The lattice parameter c of PtS (P4_2/mmc) as the share of S replaced by P is varied

Using MACE-MPA-0 in MACE, we searched for the share of S replaced by P at which PtS (P4_2/mmc) has a lattice parameter c of 6.17 Å, within 0.01 Å. Only 0, 6.25, 12.5 and 25 % are available as settings for the runs.

A first calculation at 25 % yields 6.29 Å.

Since the first run used an extreme setting and came out too high, the search could only continue in one direction. 6.25 % was next and gave 6.21 Å.

The step was in the right direction but too short. A run at 0 % gives 6.17 Å.

This meets the target within the tolerance. The search required three runs.